Which of 10 crystals that contain germanium reaches a maximum zone-centre phonon frequency without LO shift of 245.5 cm⁻¹, within 10.0 cm⁻¹? To answer this, the maximum zone-centre phonon frequency without LO shift is computed with PET-MAD-S 1.6 in UPET 0.3.1 for one candidate at a time.

The table below lists the volume per atom of each candidate, as known from earlier calculations.

| candidate | volume per atom (Å³) |
|---|---|
| Pt2SiGe (Pmc2_1) | 15.8 |
| Si3Ge (P2/m) | 20.8 |
| Ge2BiSbTe5 (Cm) | 32.8 |
| WMoSi2Ge2 (C2/m) | 14.1 |
| ZnCu2GeSe4 (I-42m) | 21.8 |
| Si5Ge7 (C2) | 21.6 |
| Si2GeSnC2 (I-4m2) | 15.3 |
| Ge7C (Amm2) | 21.0 |
| Ge4TeSe2S5 (Cm) | 21.5 |
| Sc2GeTe4 (I-4m2) | 29.5 |

Since, among crystals that contain germanium, the maximum zone-centre phonon frequency without LO shift has mostly been lower where the volume per atom is larger, the workflow takes this into account when choosing the next candidate. Beginning with Pt2SiGe, the workflow obtains a maximum zone-centre phonon frequency without LO shift of 360.1 cm⁻¹. Since the result lies above the target, a crystal with a larger volume per atom is taken next: Si3Ge, at 20.8 Å³, which gives 494.4 cm⁻¹. Contrary to the rule of thumb, Si3Ge lands further from the target, so the volume per atom cannot be the only factor. The search goes on. With the last result too high, Sc2GeTe4 is chosen next for its larger volume per atom of 29.5 Å³. Its calculation gives 218.8 cm⁻¹. The result falls short of the target, so the search moves to ZnCu2GeSe4, whose volume per atom of 21.8 Å³ is smaller. It gives 248.2 cm⁻¹. Since the result lies within the tolerance around the target of 245.5 cm⁻¹, this crystal is the one sought, and the search is complete.